**Finding a crystal with a chosen elastic constant C11 among crystals that contain lithium**

Using SevenNet 0.13.0 with SevenNet-l3i5, we calculate the elastic constant C11 of one candidate at a time until one of the 12 crystals that contain lithium comes within 10.0 GPa of 167.9 GPa.

The table below lists the volume per atom of each candidate, taken from earlier calculations.

| candidate | volume per atom (Å³) |
|---|---|
| NaLiO2 (P3m1) | 10.98 |
| Li2Nb2S3O3 (R3) | 15.24 |
| LiTlIr2 (P6_3/mmc) | 17.05 |
| LiNb4O5F (P4/mmm) | 13.29 |
| LiInO (P4/mmm) | 13.46 |
| LiSiBSe4 (I-4) | 22.63 |
| Na3LiO2 (R-3m) | 19.10 |
| LiHf2BiO6 (R3) | 13.24 |
| LiLaTa2O6 (P4/mmm) | 13.15 |
| LiLaRu2O6 (P4/mmm) | 12.32 |
| Li6AsPO8 (P23) | 10.35 |
| LiIn3P2Te2 (P-4m2) | 29.99 |

Earlier results for crystals that contain lithium show that those with a larger volume per atom mostly have a lower elastic constant C11. We use this to guide the choice.

For LiHf2BiO6, our first candidate, the calculation gives 187.1 GPa. To bring the result down, we pick a crystal with a larger volume per atom, namely LiInO at 13.46 Å³. The calculation gives 174.4 GPa. That is within the tolerance, so this crystal is the one we wanted.